### Finding the pressure that gives CdPbTeSe (R3m) a chosen maximum zone-centre phonon frequency without LO shift

For CdPbTeSe (R3m), the goal is a maximum zone-centre phonon frequency without LO shift of 143.6 cm⁻¹, with a tolerance of 1.0 cm⁻¹. The setting to vary is the pressure, and each run is a PBE calculation in VASP 6.6.1. The available runs cover 0, 2, 4, 6 and 8 GPa and nothing in between.

At 4 GPa, the first calculation yields 138.2 cm⁻¹.

The value is below the target. One point gives no direction, so we try 0 GPa next and get 124.2 cm⁻¹.

The last two results, joined by a straight line, suggest about 5.5 GPa. At 6 GPa, the nearest setting on offer, the value is 144.1 cm⁻¹.

This lies close enough to the target to end the search.